At which biaxial strain in the (001) plane does the density of InNi2Sn (Heusler) come to 9.12 g/cm³ within 0.01 g/cm³? This was determined from a series of PET-OMat-S calculations performed with UPET 0.3.1. Runs are available at -2, -1, 0, +1 and +2 % and at no other settings.

The first run, at -2 %, gives 9.32 g/cm³. The current value is too high. As stretching a crystal usually lowers its density, the appropriate next setting is -1 %, and this yields 9.28 g/cm³. From the last two runs, a linear estimate puts the target at approximately +3.0 %. At +2 %, the closest available setting, the value is 9.12 g/cm³. As this falls within the tolerance, the search stops, having taken three runs in total.